### Mean nearest-neighbour distance of CrPO4 (Cmcm) as a function of biaxial strain in the (001) plane

Using VASP with r2SCAN, runs for CrPO4 (Cmcm) at different values of biaxial strain in the (001) plane are made until the mean nearest-neighbour distance comes within 0.001 Å of 1.609 Å. Runs can be done at -3, -1.5, 0, +1.5 and +3 % only.

Starting point 0 % yields 1.599 Å. Current result is too low, and stretching a crystal usually moves its atoms apart. That points to +3 %, which comes out at 1.610 Å. That is within tolerance, so the search stops here. By interpolation, the setting for exactly 1.609 Å is about +2.73 %.